Screening crystals that contain zinc for elastic constant C11

Among 11 crystals that contain zinc, one with an elastic constant C11 of 269.03 GPa, to within 7.00 GPa, is sought. Each candidate is calculated in turn with MACE-MPA-0 in MACE 0.3.16. The following values of volume per atom come from earlier calculations on the candidates.

<table>
<tr><th>candidate</th><th>structure</th><th>volume per atom (Å³)</th></tr>
<tr><td>Zn2AlGa3O8</td><td>R-3m</td><td>10.56</td></tr>
<tr><td>EuZn2SeC</td><td>P3m1</td><td>17.90</td></tr>
<tr><td>TiZnCo6C2</td><td>P4/mmm</td><td>10.40</td></tr>
<tr><td>Zn2SO</td><td>P4/mmm</td><td>13.18</td></tr>
<tr><td>Mg2ZnCdO4</td><td>P4mm</td><td>11.10</td></tr>
<tr><td>Ca3ZnO4</td><td>P-43m</td><td>16.70</td></tr>
<tr><td>Hf2ZnSi</td><td>P4/mmm</td><td>17.59</td></tr>
<tr><td>ZnNi3</td><td>Cu3Au type</td><td>11.47</td></tr>
<tr><td>Mg3Zn2O5</td><td>R-3m</td><td>9.86</td></tr>
<tr><td>GdZnTl</td><td>P6_3/mmc</td><td>23.48</td></tr>
<tr><td>MgZnHgO3</td><td>P3m1</td><td>14.06</td></tr>
</table>

Earlier results for crystals that contain zinc show that those with a larger volume per atom mostly have a lower elastic constant C11. This trend guided the choice of candidates. MgZnHgO3 comes first and gives an elastic constant C11 of 140.61 GPa. This is too low, so a crystal with a smaller volume per atom is next: Mg3Zn2O5, at 9.86 Å³. It gives 292.05 GPa. A linear estimate from the last two results gives a volume per atom of about 10.50 Å³. Of the remaining candidates, Zn2AlGa3O8 (10.56 Å³) is closest. It yields 293.12 GPa. With Zn2AlGa3O8, the result moves the wrong way despite the rule of thumb, so the volume per atom does not explain everything. The search proceeds. With the value too high, the next candidate is ZnNi3, with a larger volume per atom (11.47 Å³). It yields 205.91 GPa. Linear estimation places the target at a volume per atom near 10.81 Å³. Among the candidates left, Mg2ZnCdO4 lies nearest, at 11.10 Å³, and its result is 267.75 GPa. This crystal satisfies the target, and no further candidates are needed.